Selection of films with (11-20) faces by ionisation energy

Among 12 films with (11-20) faces, one is sought whose ionisation energy equals 4.93 eV, to within 0.05 eV. Candidates are calculated one after another with vdW-DF2, using SIESTA 5.4.2. The atomic positions and cell shapes were taken from earlier relaxations carried out with PBEsol.

Earlier calculations provide the band gap of each candidate, as listed in the following table.

| candidate | crystal structure | film | band gap (eV) |
|---|---|---|---|
| CsNiCl3(11-20) | P6_3/mmc | 10.6 Å | 0.50 |
| AlGaInN3(11-20) | P3m1 | 6.5 Å | 1.16 |
| Sc3C2F(11-20) | P-3m1 | 9.9 Å | 0.54 |
| CsKBr2(11-20) | P-3m1 | 7.1 Å | 3.84 |
| Al2Ga2InP5(11-20) | R3m | 7.8 Å | 1.50 |
| GaInN2(11-20) | P3m1 | 8.4 Å | 0.73 |
| ZnCd2HgO4(11-20) | P3m1 | 6.9 Å | 0.81 |
| AlIn4Sb5(11-20) | R3m | 9.1 Å | 0.79 |
| Mn2SeS(11-20) | P3m1 | 4.0 Å | 0.19 |
| Al3SbAs2(11-20) | P3m1 | 10.3 Å | 0.81 |
| GaInSbAs(11-20) | R3m | 10.8 Å | 0.51 |
| InGaZnO4(11-20) | R3m | 5.0 Å | 1.13 |

The choice of candidates rests on earlier findings for films with (11-20) faces, according to which their band gaps and ionisation energies mostly increase together.

The first candidate is AlGaInN3(11-20), and its ionisation energy comes out at 5.68 eV. This result is too high, so a crystal with a smaller band gap is taken next: Mn2SeS(11-20), whose band gap is 0.19 eV. It gives 4.96 eV. This crystal is therefore the one sought, and the search concludes.